Using PBE+D3(BJ) in VASP 6.6.1, we search for the biaxial strain in the (100) plane at which the volume per atom of NbWS4 (Cm) lies within 0.070 Å³ of 17.075 Å³. In this exercise the calculations can be carried out only at the settings -2.4, -1.2, 0, +1.2 and +2.4 %, so the answer must be chosen from among these values.

Starting at 0 %, we find 17.767 Å³. So far the value is too high. Since stretching a crystal usually gives it more volume, the next setting should lie on the side that corrects this, and we therefore try -2.4 %, which gives 17.052 Å³. The result is within the tolerance of the target, so we stop here, having made two runs. By interpolation between the runs, the exact target of 17.075 Å³ corresponds to about -2.32 %.